### Biaxial strain in the (001) plane as a control of the mean nearest-neighbour distance in CuCl2 (C2/m)

Using PBE+D3(BJ) in VASP, we search for the biaxial strain in the (001) plane at which CuCl2 (C2/m) has a mean nearest-neighbour distance of 2.270 Å, to within 0.001 Å. Calculations are available only at -3, -2, -1 and 0 %.

We begin at -2 %, which gives 2.274 Å. The value so far is too high. Since stretching a crystal usually moves its atoms apart, the next run used -3 %, which gave 2.270 Å. This result lies within the tolerance, which ends the search after two runs.